Adjustment of strain along [0001] under uniaxial stress for a prescribed Fermi velocity of TiCrC2 (R-3m)

The strain along [0001] under uniaxial stress at which the Fermi velocity of TiCrC2 (R-3m) comes to 2.73 ×10⁵ m/s, within 0.01 ×10⁵ m/s, is sought. Calculations were performed with PBEsol in the unnamed code. No settings other than -3.6, -2.4, -1.2 and 0 % were considered in the calculations.

The search is started at -1.2 %, where 2.86 ×10⁵ m/s is obtained. The value is too high. Since one run does not show which way to go, a second run is made at -2.4 %. It gives 2.81 ×10⁵ m/s.

By a linear estimate from the last two runs, the target lies at about -4.3 %. The run is made at the nearest available setting, -3.6 %, and gives 2.73 ×10⁵ m/s. This value lies within the tolerance, so the search was concluded after three runs.